Using PBEsol in GPAW, we searched for the pressure giving a mean nearest-neighbour distance of 2.6853 Å for Al5CuAg4 (P-6m2), to within 0.0020 Å. Runs were possible only at 0, 1.5, 3 and 4.5 GPa.

We started at 0 GPa, which gave 2.7058 Å.

The result so far was too high. It is known that pressure usually brings the atoms closer together, so 1.5 GPa was chosen next and gave 2.6949 Å.

A linear estimate from the last two runs put the target near 2.8 GPa, so we ran at 3 GPa, the closest setting available. It gave 2.6848 Å.

This met the target of 2.6853 Å within the tolerance after three runs in total.